Problem: find the number of layers for which the calculated minimum direct gap of ZnCl2 (P4_2/nmc) lies within 0.020 eV of 3.966 eV. Method: PBE+D3, in ABINIT 10.8.3. A relaxation with PBE+D3(BJ) preceded these calculations and provided the crystal structures. Only the following settings are available for runs: 1, 2, 3 and 5 layers.

We begin at 1 layer and obtain 4.327 eV.

The result at the extreme setting exceeds the target, which leaves settings on a single side. Of these, 3 layers is the next to run, and it returns 3.972 eV. That is within the tolerance, and the search is complete.